This part of the report searches 8 mercury-doped crystals for one with a substitution energy of 0.73 eV, within 0.10 eV, and the substitution energy of each candidate is calculated in turn with r2SCAN+D3(BJ)-ATM in the unnamed code.

For each of the candidates, the change in volume per atom had already been calculated previously, and the values are listed below.

| candidate | crystal structure | defect | change in volume (%) |
|---|---|---|---|
| SrGa2Au2 | Cmme | Hg-doped, cell of 30 atoms | 1.7 |
| Al6InSb7 | R3m | Hg-doped, cell of 56 atoms | -0.3 |
| TiZnO3 | R-3 | Hg-doped, cell of 40 atoms | 2.3 |
| GaCuSe2 | I-42d | Hg-doped, cell of 32 atoms | 1.4 |
| ZnMoO4 | P2/c | Hg-doped, cell of 24 atoms | 5.0 |
| CdTe | wurtzite | Hg-doped, cell of 36 atoms | 0.0 |
| CdSiAs2 | I-42d | Hg-doped, cell of 40 atoms | 0.0 |
| Zn5Te4Se | R3m | Hg-doped, cell of 40 atoms | 1.1 |

For mercury-doped crystals, earlier results indicate that a larger change in volume per atom usually goes together with a higher substitution energy. This helped in deciding which candidate to try.

I started with Hg-doped GaCuSe2, and its substitution energy comes out as 1.50 eV. Because the last result is too high, Hg-doped CdTe was taken next, as its change in volume per atom of 0.0 % is smaller, and the calculation gives 0.75 eV. As this falls within the allowed deviation from 0.73 eV, this crystal is the one that was sought, and the search stopped here.